This report tracks a search among 14 crystals that contain carbon for a mean nearest-neighbour distance of 2.1856 Å within 0.0100 Å, using MACE-MPA-0 in MACE, one candidate per run. Each candidate's mean atomic mass is known beforehand:

| candidate | mean atomic mass (u) |
|---|---|
| HfC (zinc blende) | 95 |
| Na2PdC2 (P-3m1) | 35 |
| YRe2SiC (Cmcm) | 100 |
| Ge5C3 (P-43m) | 50 |
| Hf2Ti2C3N (R-3m) | 63 |
| Co10B4TeC (I422) | 48 |
| Nb8C3N5 (Amm2) | 53 |
| Ta4AlC3 (P6_3/mmc) | 98 |
| Zr4WC5 (R-3m) | 61 |
| HfSi3C4 (P-4m2) | 39 |
| Nb3CO2 (P-3m1) | 54 |
| ZrHfC2 (R3m) | 73 |
| Ti2VC2 (P6_3/mmc) | 34 |
| Nb2GaC (P6_3/mmc) | 67 |

In earlier results for crystals that contain carbon, the mean nearest-neighbour distance is mostly larger where the mean atomic mass is higher. This is used to pick candidates.

Starting with Ta4AlC3, we obtain a mean nearest-neighbour distance of 2.2733 Å. This is too high, so next is a crystal with a lower mean atomic mass: HfC, with 95 u. It gives 2.1820 Å. This is the crystal that was looked for, and the search ends.